Search across crystals that contain zinc for a given Young's modulus

Target: a Young's modulus of 82.43 GPa, within 1.00 GPa, among 8 crystals that contain zinc. Candidates are calculated sequentially with PET-OMAD-S in UPET 0.3.1.

Values of volume per atom from earlier calculations are available for all candidates:

| candidate | structure | volume per atom (Å³) |
|---|---|---|
| Mg2Zn3SeS4 | R3m | 21.171 |
| ZrZn | CsCl type | 17.828 |
| MgZn4HgSe2S4 | Cm | 21.706 |
| Ti2ZnN2 | P4mm | 14.508 |
| LaZnGaPt | R3m | 20.741 |
| Zn7Ag | P-6m2 | 14.142 |
| K4ZnAsP | R3m | 34.311 |
| Zn4CdSeS4 | R3m | 20.826 |

The choice of candidate is guided by earlier results for crystals that contain zinc: in these, the volume per atom and Young's modulus mostly move in opposite directions, so a larger volume per atom points to a lower Young's modulus.

The first candidate is LaZnGaPt, with a calculated Young's modulus of 56.78 GPa.

Too low. The next choice is Ti2ZnN2, whose volume per atom of 14.508 Å³ is smaller, and it yields 82.63 GPa.

With this result inside the tolerance, the crystal sought has been found.